# Strain along [010] under uniaxial stress as a control parameter for the mean nearest-neighbour distance of Au2P3 (C2/m)

The question addressed here is the strain along [010] under uniaxial stress needed for the mean nearest-neighbour distance of Au2P3 (C2/m) to reach 2.2672 Å within 0.0005 Å. It is answered by PBEsol calculations run in GPAW. Calculations are available only at -1.6, -0.8, 0, +0.8 and +1.6 %.

At 0 %, the starting point, the value is 2.2620 Å. So far the value is too low. It is known that stretching a crystal usually moves its atoms apart. The next run accordingly used +1.6 % and obtained 2.2670 Å. This lies within the tolerance, and the search ends after two runs.